Net spin moment per atom of VFeCoSi (F-43m) as a function of share of V replaced by Mn

Sought here is the share of V replaced by Mn at which VFeCoSi (F-43m) attains a net spin moment per atom of 0.60 μB, within 0.03 μB, as calculated with PBE in VASP. Calculations can only be run at 0, 25, 50, 75 and 100 %.

The first run, at 0 %, gives 0.49 μB. Because the opening run already used the outermost setting and came out too low, the search could move in one direction only. The next run used 50 %, with the result 0.75 μB. The last two runs, joined by a straight line, point to about 21 %. Taking the nearest setting, 25 %, gives 0.62 μB. This lies within the tolerance, and the search ends here.